Finding the biaxial strain in the (0001) plane that gives Al4C3 (R-3m) the wanted mean nearest-neighbour distance

At which biaxial strain in the (0001) plane does the mean nearest-neighbour distance of Al4C3 (R-3m) reach 1.9622 Å, within 0.0010 Å? We answer this with PET-OMat-S calculations in UPET. We pick the answer from -1.6, -0.8, 0, +0.8 and +1.6 %, because those are the only settings we can run.

The first run, at +0.8 %, gives 1.9806 Å. So far the result is too high. We know that stretching a crystal usually moves its atoms apart, so the next run uses 0 % and gives 1.9747 Å. A straight line through the last two runs reaches the target at about −1.69 %. The nearest available setting is −1.6 %, which gives 1.9621 Å. That is close enough to the target of 1.9622 Å, and the search ends.